The question addressed here is which of 8 crystals of space group Pmmm that contain chlorine has a longitudinal speed of sound of 2.79 km/s, within 0.03 km/s. The longitudinal speed of sound is calculated with PET-OMat-S in UPET, one candidate at a time.

The known mean atomic masses of the candidates are listed in the table below.

| candidate | mean atomic mass (u) |
|---|---|
| CsPbI2Cl | 125.87 |
| SrCaAsCl | 59.52 |
| CsCdI2Cl | 106.91 |
| Cs2SnPbI3Cl3 | 107.88 |
| CsGeI2Cl | 98.96 |
| CsSnI2Cl | 108.17 |
| Rb2Ge2I3Cl3 | 80.32 |
| CsSnIBrCl | 98.77 |

Within crystals of space group Pmmm that contain chlorine, earlier results show a lower longitudinal speed of sound mostly accompanying a higher mean atomic mass, which guides the selection.

A first calculation for CsSnI2Cl yields 2.33 km/s.

As the value falls short of the target, the next candidate is chosen with a lower mean atomic mass. This is CsGeI2Cl (98.96 u), which yields 2.64 km/s.

A straight line through the last two results puts the target at a mean atomic mass of about 94.50 u. CsSnIBrCl comes nearest among those left, at 98.77 u. It gives 2.80 km/s.

Having reached the target after three runs, the search ends with this crystal.